The minimum direct gap of InNO4 (P3_221) depends on the strain along [11-20] under uniaxial stress. We seek the setting that gives 1.954 eV, within 0.004 eV, using calculations with PBE in VASP. The search is restricted to the settings at which runs can be performed, namely -3, -2, -1 and 0 %.

Starting at 0 %, we obtain 1.899 eV. The first run was placed at one end of the range of settings, and its result came out too low. Only settings on one side are left to try, so the search moves to -2 %, which gives 1.954 eV. This value is close enough to 1.954 eV, and the search is complete after two runs.